Among 12 crystals that contain hafnium, a crystal is sought whose elastic constant C11 lies within 20.0 GPa of 271.9 GPa. The elastic constant C11 is obtained candidate by candidate from PET-OMAD-S calculations in UPET.

Earlier calculations provide the formation energy for every candidate, as set out in the following table.

```
candidate     structure  formation energy (eV/atom)
Zr2Hf5C7         I4/mmm                       −0.99
HfTaN            P4/nmm                       −0.91
HfMo2N3           P-3m1                       −0.80
SrHfC3N6             R3                       −0.71
Hf5CN4             R-3m                       −1.79
HfAlTlP2          P-4m2                       −0.23
HfAlAu2         Heusler                       −0.54
HfTa3B8          P6/mmm                       −0.81
Hf2NbC2N           P3m1                       −1.19
Hf2W2PbS6        P4/mmm                       −0.72
HfAlAu     half-Heusler                       −0.54
Hf3NbN4            R-3m                       −1.75
```

Earlier results for crystals that contain hafnium show that those with a higher formation energy mostly have a lower elastic constant C11, and this guides the choice of candidates. The search started from Hf2NbC2N, for which the calculated elastic constant C11 is 465.4 GPa. As the value is too high, the search moved to a higher formation energy, taking SrHfC3N6 (−0.71 eV/atom). The outcome was 52.9 GPa. A straight line through the last two results places the target at a formation energy of about −0.96 eV/atom. Of the remaining candidates, Zr2Hf5C7 comes nearest, at −0.99 eV/atom, and it gave 420.5 GPa. From a linear estimate through the last two points, a formation energy of about −0.88 eV/atom is expected to meet the target. HfTaN, with −0.91 eV/atom, lies closest, and it gave 308.0 GPa. The last result is too high, so a crystal with a higher formation energy was taken next: HfTa3B8, with a formation energy of −0.81 eV/atom. It gave 547.3 GPa. The outcome for HfTa3B8 departs from the rule of thumb, as it moved away from the target. This shows that formation energy alone does not decide the matter. The search goes on. Since the value exceeds the target, the next candidate was chosen with a higher formation energy. This is Hf2W2PbS6, at −0.72 eV/atom, and the result was 268.2 GPa. As this agrees with the target of 271.9 GPa, the crystal in question is the one sought, found after six runs.